WC calculations in GPAW locate the biaxial strain in its plane that gives WSeS (single layer) a film height of 3.30 Å, within 0.01 Å. We can run calculations only at -2.4, -1.2, 0, +1.2 and +2.4 %.

The first run, at 0 %, gives 3.24 Å. With the value too low and only one run done, we test +1.2 % to find the direction. It returns 3.21 Å.

A straight line through the last two runs reaches the target at about -2.4 %. The nearest available setting is -2.4 %, which gives 3.30 Å. This is close enough to 3.30 Å to meet the tolerance, so no further runs follow.

The runs described above appear below in chronological order.

```
strain (%)  height (Å)
0                 3.24
1.2               3.21
-2.4              3.30
```